Share of Te replaced by S and the density of states near the Fermi level of Ti3WTe3Se5 (P3m1)

For Ti3WTe3Se5 (P3m1), the question was at which share of Te replaced by S its density of states near the Fermi level would equal 0.37 states/eV per atom, within 0.01 states/eV per atom. It was answered with optB88-vdW calculations run in VASP 6.6.1. The crystal structures had been relaxed with rVV10 before these calculations. Runs were possible only at 0, 33.3, 66.7 and 100 %.

The first calculation was done at 33.3 % and gave 0.49 states/eV per atom. The result lay above the target, and a second point was needed to find the direction. At 100 % the value was 0.35 states/eV per atom. Since the results at 33.3 % and 100 % were on either side of the target, 66.7 % was tried next and gave 0.40 states/eV per atom. The search ended without a match. Settings 66.7 % and 100 % are neighbours, and their results bracketed 0.37 states/eV per atom, yet both fell outside the tolerance. 100 % came closest at 0.35 states/eV per atom, and linear interpolation placed the target near 87 %.